### Which of the crystals that contain magnesium comes closest to a target Debye temperature

Which of these 14 crystals that contain magnesium has a Debye temperature of 192.7 K, give or take 9.0 K? One candidate at a time, MACE-MPA-0 calculations in MACE answer that. For all candidates, the mean atomic mass is known beforehand:

```
candidate       structure  mean atomic mass (u)
Mg8Hg4Te7Se4S        P3m1                 93.25
Mg4ZnCdAs4             Pm                 57.47
Mg2ZnCd3Te2Se4         Cm                 85.19
Mg2MnS3             I-4m2                 33.29
Mg2Zn2Te3Se           R3m                 80.14
Mg4HfGeO8            P3m1                 34.02
MgCuSeS              P3m1                 49.72
Mg2Cd2SeS3           Amm2                 56.07
Mg7Se6S              Imm2                 48.29
MgZn5O6                Cm                 37.27
Mg2Zn3O5             Imm2                 32.47
Mg2Zn2CdO5            R3m                 37.18
Mg2ZnCdO4              Pm                 36.30
Mg2InCuSe4             P1                 67.86
```

Going by earlier results for crystals that contain magnesium, those with a higher mean atomic mass mostly have a lower Debye temperature. This guides which one to try.

1. A first run on Mg2MnS3 yields 296.7 K.
2. With the last result too high, Mg2Cd2SeS3 follows (mean atomic mass 56.07 u, which is higher), and it gives 233.8 K.
3. A straight line through the last two results puts the target at a mean atomic mass of about 70.95 u. Of those left, Mg2InCuSe4 comes nearest (67.86 u), and it gives 216.5 K.
4. From a linear estimate, the target should be near a mean atomic mass of 84.08 u. Among the remaining crystals, Mg2ZnCd3Te2Se4 (85.19 u) is closest and gives 198.2 K.

It falls within the tolerance, so the crystal has been found.